We look for the pressure at which the lattice parameter c of Al3In2As3P2 (R3m) reaches 48.519 Å, within 0.070 Å, and answer this with PBEsol+D3 calculations in SIESTA. At present the workflow accepts just the settings 0, 2, 4 and 8 GPa.

We begin with a run at 0 GPa, which gives 49.948 Å. The last run leaves the value too high. It is known that pressure usually shortens the lattice parameters. Accordingly, the next run takes 4 GPa, giving 49.138 Å. By a linear estimate, the target lies at about 7.1 GPa. The run at 8 GPa, the nearest available setting, gives 48.484 Å. The value is close enough to 48.519 Å, so no further runs follow.